Which thickness of a film with (10-10) faces gives MgTe (NiAs type) an electron affinity of 4.040 eV, within 0.020 eV? Runs with HSE06 in VASP 6.6.1 settle the question. Relaxation of the crystal structures was done first, with r2SCAN. Calculations are available only at the following settings: 7.2, 10.9, 14.5 and 18.1 Å.

A first run is made at 7.2 Å. It gives 3.893 eV.

Because the first setting lay at the limit of the range and the value came out too low, only one side is left to search. The run at 14.5 Å gives 4.189 eV.

With the target between the values at 7.2 Å and 14.5 Å, the search moves to 10.9 Å, which gives 4.044 eV.

The target of 4.040 eV is thus met within the tolerance, and the search stops here.